The task is to determine the share of Cl replaced by Br that brings the density of MgZnCl4 (C2/m) to 3.0 g/cm³ ± 0.1 g/cm³, by calculations with PET-OMat-S+D3(BJ) in UPET 0.3.1. Calculations are available only at 0, 37.5, 75 and 100 %.

A first calculation at 37.5 % yields 3.5 g/cm³. The value is above the target, but the direction of change is not yet known. At 0 %, a second run gives 3.0 g/cm³. The result of 3.0 g/cm³ at 0 % lies within the tolerance. The search ends after two runs.